The aim is to find the number of layers that brings the minimum direct gap of WS2 (R3m) to 1.84 eV within 0.02 eV, using PBE+D3(BJ) calculations performed in VASP 6.6.1. The available runs are restricted to the settings 1, 2, 3 and 5 layers.

The first run, at 5 layers, gives 1.61 eV. Because the initial run was made at the extreme setting and its value was too low, the search could continue in one direction only. At 2 layers the value is 1.85 eV. The result agrees with the target of 1.84 eV within the tolerance, so no further run is needed.